Maximum zone-centre phonon frequency without LO shift across a set of crystals of space group I-4 that contain phosphorus

The aim is to find, among 8 crystals of space group I-4 that contain phosphorus, one with a maximum zone-centre phonon frequency without LO shift of 324.53 cm⁻¹ within 30.00 cm⁻¹. Candidates are calculated one after the other with PBE in CP2K 2026.2. The known mean atomic mass of the candidates is as follows.

| candidate | mean atomic mass (u) |
|---|---|
| AuPS4 | 59.4 |
| Al5As4P | 46.6 |
| ScPO4 | 23.3 |
| AsPS4 | 39.0 |
| BPO4 | 17.6 |
| ScPS4 | 34.0 |
| InCuSn2P4 | 67.5 |
| GaPO4 | 27.4 |

The choice is guided by earlier results for crystals of space group I-4 that contain phosphorus, in which a higher mean atomic mass mostly coincides with a lower maximum zone-centre phonon frequency without LO shift.

The search begins with ScPS4. Its maximum zone-centre phonon frequency without LO shift is 515.58 cm⁻¹. The value is too high, so we turn to Al5As4P, whose mean atomic mass is higher at 46.6 u. Its result is 397.15 cm⁻¹. Joining the last two results by a straight line gives about 54.3 u as the mean atomic mass for the target. AuPS4, with 59.4 u, is nearest among those left and gives 508.82 cm⁻¹. The result for AuPS4 moved away from the target, against the rule of thumb, so the mean atomic mass is not all that counts. The search continues. Being above the target, this calls for a higher mean atomic mass. InCuSn2P4, at 67.5 u, gives 327.93 cm⁻¹. This result lies within the tolerance, so this crystal is the one looked for.